The task was to find, by calculation with PBEsol in Quantum ESPRESSO, the share of Cr replaced by W at which Cr (bcc) has a Debye temperature of 391.3 K within 7.0 K. Keep in mind that we can run it at 0, 25, 50, 75 and 100 %, and at no other setting.

The first run was at 25 %, with a result of 485.7 K. That is too high, and from one run alone it isn't clear which way to go, so the second run was at 50 %. It gave 430.7 K. A linear estimate from the last two runs gives about 68 %. The next run was therefore at 75 %, the nearest available setting, with a result of 394.6 K. That meets the target within the tolerance, so there was no need to go further. In all, the search used three runs.